The question is which of 9 crystals that contain bismuth has a band gap of 2.46 eV, within 0.10 eV. I calculate the band gap with PBE in GPAW 26.7.0, one candidate at a time. From earlier calculations I already have the mean nearest-neighbour distance of every candidate. They are listed here.

```
candidate           mean nearest-neighbour distance (Å)
Al4Bi2SbP (P3m1)                                  2.610
NaHf2BiO6 (P4mm)                                  2.126
AgGe2BiP4 (I-4)                                   2.445
YCr2BiO6 (R3)                                     2.085
Na2LiBi3S6 (C2/m)                                 2.838
AlGaBiAs (Pmm2)                                   2.593
AlBiO3 (R-3c)                                     2.026
CaZrBi2 (R-3m)                                    3.073
B8Bi3SbAs4 (I-4m2)                                2.179
```

Earlier results for crystals that contain bismuth show that those with a larger mean nearest-neighbour distance mostly have a smaller band gap. This relation guides the choice among the candidates.

1. The first calculation, for Na2LiBi3S6, gives a band gap of 1.41 eV.
2. Since the result is below the target, I picked a crystal with a smaller mean nearest-neighbour distance: AgGe2BiP4, at 2.445 Å. It gives 0.00 eV.
3. With AgGe2BiP4 the result moved away from the target. So mean nearest-neighbour distance alone does not settle it, and I continue. Since the result is below the target, I picked a crystal with a smaller mean nearest-neighbour distance: AlBiO3, at 2.026 Å. It gives 2.50 eV.

This crystal meets the criterion, so I stopped after three runs.